**Searching crystals that contain iron for a desired Fermi velocity**

Our target is a Fermi velocity of 2.985 ×10⁵ m/s, within 0.080 ×10⁵ m/s, among 12 crystals that contain iron. Candidates are calculated one at a time with PBE in CP2K 2026.2. We used structures that had previously been relaxed with LDA. We start from the mean atomic mass, known in advance for all candidates:

| candidate | structure | mean atomic mass (u) |
|---|---|---|
| HfTi2Fe | P4/mmm | 83 |
| FeNiB2 | Amm2 | 34 |
| MnFe3 | Cmmm | 56 |
| ZrTa2Fe | P4/mmm | 127 |
| FeO | rock salt | 36 |
| Ta2MnFe | P4/mmm | 118 |
| Fe2SeO | I-4m2 | 52 |
| MnFe3 | P4/mmm | 56 |
| Fe2CO | R-3m | 35 |
| FeCoNi2 | Cm | 58 |
| ScTa2Fe | P4/mmm | 116 |
| LiFeS2 | P-3m1 | 32 |

In earlier results for crystals that contain iron, candidates with a higher mean atomic mass mostly also had a higher Fermi velocity, so we let the mean atomic mass steer the search.

The search starts with Fe2SeO, which gives 1.489 ×10⁵ m/s. The value lies below the target, so we move to Ta2MnFe, whose higher mean atomic mass of 118 u should help. It gives 3.761 ×10⁵ m/s. Since the value is too high, the next candidate should have a lower mean atomic mass. We chose FeCoNi2, with 58 u, and found 3.124 ×10⁵ m/s. The result exceeds the target, which points to a lower mean atomic mass. We therefore take MnFe3 (Cmmm) (56 u) and obtain 3.010 ×10⁵ m/s. This is close enough to 2.985 ×10⁵ m/s to satisfy the tolerance, and we take this crystal as the result.